Here is how I searched 12 bismuth-doped crystals for a change in volume per atom of 3.50 %, within 0.20 %. The runs used PBE in the unnamed code, one candidate at a time.

The table lists the distance to the site's neighbours of every candidate. These values come from earlier calculations.

| candidate | crystal structure | defect | mean distance to neighbours (Å) |
|---|---|---|---|
| Te | P3_221 | Bi-doped, cell of 27 atoms | 3.03 |
| Sb4Te4SeS | P1 | Bi-doped, cell of 30 atoms | 3.06 |
| SnPb2Se3 | P-3m1 | Bi-doped, cell of 24 atoms | 3.02 |
| Si4GeSn3 | Cm | Bi-doped, cell of 32 atoms | 2.81 |
| HfSi5N8 | Pm | Bi-doped, cell of 42 atoms | 2.15 |
| La4MgS6O | P6_3mc | Bi-doped, cell of 48 atoms | 2.89 |
| Zr7HfN8 | C2/m | Bi-doped, cell of 32 atoms | 2.41 |
| Si5Sn2Pb | Cm | Bi-doped, cell of 32 atoms | 2.77 |
| CsCaCl3 | Cmmm | Bi-doped, −1.5% biaxial strain in the (110) plane, cell of 30 atoms | 2.88 |
| TiCoSi | P-62m | Bi-doped, cell of 27 atoms | 2.71 |
| Zn3SeS2 | P3m1 | Bi-doped, cell of 48 atoms | 2.63 |
| K5Te3 | I4/m | Bi-doped, cell of 32 atoms | 3.87 |

The choice follows a trend seen for bismuth-doped crystals: where the distance to the site's neighbours is larger, the change in volume per atom is mostly smaller. Bi-doped Te came first, with a result of -0.30 %. That is too low, so I picked a crystal with a smaller distance to the site's neighbours: Bi-doped HfSi5N8, at 2.15 Å. It gave 3.50 %. This one fits, so I stopped here.